Using optB88-vdW in VASP, we compute the lattice parameter a of 8 crystals with the rutile structure one by one until a candidate reaches 5.5094 Å within 0.0500 Å. The candidates and their known mean atomic mass are as follows.

| candidate | mean atomic mass (u) |
|---|---|
| Se2C | 57 |
| CS2 | 25 |
| GeO2 | 35 |
| SnO2 | 50 |
| CO2 | 15 |
| IrO2 | 75 |
| Te2C | 89 |
| IrSe2 | 117 |

Among crystals with the rutile structure, earlier results indicate that the mean atomic mass and the lattice parameter a mostly rise together, with a higher mean atomic mass pointing to a larger lattice parameter a. This guides the search. We start with IrSe2 and obtain a lattice parameter a of 5.7081 Å. A lower mean atomic mass should lower the result, so we calculate Te2C, with 89 u, and find 6.8564 Å. The rule of thumb fails for Te2C, whose result lies further from the target. The mean atomic mass alone thus does not determine the result, and we continue. Since the result is too high, the next candidate has a lower mean atomic mass. GeO2 (35 u) gives 4.4818 Å. A straight line through the last two results puts the target at a mean atomic mass of about 58 u. Of the remaining candidates, Se2C comes closest (57 u) and gives 5.5288 Å. This crystal fulfils the criterion, which concludes the search.